# Target elastic constant C33 within a set of crystals of space group R3m

Among 15 crystals of space group R3m, one is sought whose elastic constant C33 equals 107.6 GPa to within 10.0 GPa. Calculations with SevenNet-l3i5+D3(BJ) in SevenNet are made for a single candidate at a time. The candidates and their mean nearest-neighbour distance, as obtained in earlier calculations, are tabulated below.

| candidate | mean nearest-neighbour distance (Å) |
|---|---|
| ZnHgTeSe | 2.558 |
| ZrHfPb2O6 | 2.126 |
| BiSbSe3 | 2.868 |
| Zn3AlGaO6 | 1.945 |
| Mg2PCl | 2.439 |
| MoS2 | 2.404 |
| MgZn3HgS5 | 2.364 |
| Mg2PBr | 2.469 |
| WS2 | 2.410 |
| BiSbS3 | 2.730 |
| ZnSnO3 | 2.049 |
| SnSb2Te2Se2 | 2.924 |
| Al2In3As3P2 | 2.469 |
| LiCd5O3F5 | 2.155 |
| HfSiC2 | 1.973 |

Previous results show a tendency, within crystals of space group R3m, for a larger mean nearest-neighbour distance to go with a lower elastic constant C33. This informs the order in which candidates are examined.

ZrHfPb2O6 is taken first, and its elastic constant C33 is 186.8 GPa. Since the result is above the target, MoS2 is chosen next for its larger mean nearest-neighbour distance of 2.404 Å. Its result is 67.6 GPa. Drawing a straight line through the two latest results gives a mean nearest-neighbour distance of about 2.311 Å. MgZn3HgS5, with 2.364 Å, is the nearest of those remaining and gives 117.3 GPa. With this the search is complete after three runs: this is the crystal required.